Locating a crystal with a set transverse speed of sound among crystals that contain molybdenum

Task: find which of 9 crystals that contain molybdenum has a transverse speed of sound of 2.98 km/s, within 0.10 km/s. The transverse speed of sound is calculated for one candidate at a time with PBE in the unnamed plane-wave code. The known mean atomic mass of each candidate is listed below.

```
candidate    structure  mean atomic mass (u)
NbMoN2           P-3m1                 54.22
NbWMo2            Cmm2                117.16
Cs2TlMoF6        Fm-3m                 68.01
TaMo3            Fm-3m                117.20
HfMoCN            P3m1                 75.11
TaMo         CsCl type                138.45
Hf2TiMo        Heusler                125.20
V2Mo       cubic Laves                 65.94
TiMoN2        P6_3/mmc                 42.96
```

The choice of candidates follows a trend seen earlier for crystals that contain molybdenum. Where the mean atomic mass is higher, the transverse speed of sound is mostly lower. NbMoN2 is calculated first and gives 4.91 km/s. The value exceeds the target. Next is NbWMo2, which has a higher mean atomic mass (117.16 u). Result: 3.04 km/s. That matches the target of 2.98 km/s, so this crystal is the one sought. The search is complete after two runs.